Searching crystals of space group I2_12_12_1 for a chosen band gap

Among 9 crystals of space group I2_12_12_1, we search for one whose band gap equals 0.845 eV to within 0.100 eV. Each candidate is calculated in turn with r2SCAN in the unnamed code. We start from the mean atomic mass of the candidates, which is known and listed here.

```
candidate	mean atomic mass (u)
CdAsP	73
CdGeAsP	73
CdSnAsP	84
AlAgTeSe	85
LiGaSeS	47
SiGe2Sn	73
Al3AgAsPTe2	69
ZnSiSbAs	73
AsNO	35
```

Earlier results give a useful pointer here: among crystals of space group I2_12_12_1, those with a higher mean atomic mass tend, in most cases, to have a smaller band gap.

For AsNO, the first candidate, the calculated band gap is 2.859 eV. Since the value is too high, we move to a crystal with a higher mean atomic mass, namely Al3AgAsPTe2 at 69 u. Its result is 0.984 eV. Being above the target, this result leads us to CdAsP, which has a higher mean atomic mass of 73 u. The calculation returns 0.824 eV. The search thus ends with this crystal, which matches the target of 0.845 eV within the tolerance. In total it took three runs.